**Reaching a wanted mean nearest-neighbour distance in Ca3MgF8 (Cmmm): a scan of the biaxial strain in the (010) plane**

The question here is which biaxial strain in the (010) plane brings the mean nearest-neighbour distance of Ca3MgF8 (Cmmm) to 2.2429 Å within 0.0020 Å. It is answered with PBE calculations in GPAW 26.7.0. At settings other than -3, -2, -1 and 0 %, no runs could be done.

The search begins at 0 %, and the result there is 2.2705 Å.

Up to this point the value was too high. It is known that stretching a crystal usually moves its atoms apart, so the search moved to -2 % and obtained 2.2472 Å.

The value approached the target but did not reach it, so -3 % is tried next and gives 2.2360 Å.

The search ended without a match. Between the adjacent settings -3 % and -2 % the result passes 2.2429 Å, but neither setting is within the tolerance. The best is -2 %, with 2.2472 Å, and a straight line between the two points reaches the target at about -2.4 %.